**Matching the maximum atomic spin moment of CoAg (R-3m) to a target by changing the thickness of a film with (11-20) faces**

At which thickness of a film with (11-20) faces does the maximum atomic spin moment of CoAg (R-3m) reach 1.82 μB, within 0.01 μB? We answer this with PBEsol calculations in GPAW 26.7.0. Calculations can be done at 4, 5.3, 6.7 and 8 Å only.

We start at 6.7 Å. The result is 1.84 μB. Too high. A second run at 5.3 Å is needed to see the trend. It gives 1.88 μB.

Wrong direction. The next setting is 8 Å, on the other side, which gives 1.82 μB. The target is met within the tolerance, and the search is complete.